### Finding the biaxial strain in the (010) plane that gave Ga3AlN4 (Cm) a set mean nearest-neighbour distance

Aim of this series: the biaxial strain in the (010) plane giving Ga3AlN4 (Cm) a mean nearest-neighbour distance of 1.9167 Å within 0.0010 Å, found from runs with PBE in Quantum ESPRESSO. We could run the calculations at -3, -2, -1 and 0 %, and at no other settings.

Run 1 was made at 0 % and gave 1.9357 Å. The value so far was too high. Since stretching a crystal usually moves its atoms apart, the next run used -1 %, on the side this pointed to, and gave 1.9260 Å.

The last two results, joined by a straight line, put the target near -2.0 %. The next run was at -2 %, the closest available, and gave 1.9171 Å. That met the target within the tolerance. The search was closed after three runs.